Among 9 crystals of space group P-6m2, we look for a maximum zone-centre phonon frequency without LO shift of 165.6 cm⁻¹. Anything within 30.0 cm⁻¹ will do. The maximum zone-centre phonon frequency without LO shift comes from PBE calculations in VASP, done for one candidate after another.

Each candidate's volume per atom is known from earlier calculations. The table lists them.

```
candidate  volume per atom (Å³)
Sr2TlAsI2                  39.0
Cd2AsF                     23.7
CaAlSi                     22.4
InNi4Sb                    14.1
Tl3I2Br                    42.9
Ca2SeS                     30.4
ZnCuO2                     11.5
MgAl2SiO6                   9.8
OsBC                        9.4
```

For crystals of space group P-6m2, past results show a trend. When the volume per atom is larger, the maximum zone-centre phonon frequency without LO shift is mostly lower. We let this guide the search. We begin with InNi4Sb. Its calculated maximum zone-centre phonon frequency without LO shift is 245.5 cm⁻¹. Since the value exceeds the target, the next candidate should have a larger volume per atom. This is CaAlSi, at 22.4 Å³, which yields 443.9 cm⁻¹. The result for CaAlSi moved away from the target. This goes against the rule of thumb. So the volume per atom is not all that counts. We carry on. Since the value exceeds the target, the next candidate should have a larger volume per atom. This is Ca2SeS, at 30.4 Å³, which yields 220.4 cm⁻¹. Too high, so the next pick has a larger volume per atom. That is Sr2TlAsI2, at 39.0 Å³, and it comes out at 161.3 cm⁻¹. This crystal meets the target, 165.6 cm⁻¹, and we stop after four runs.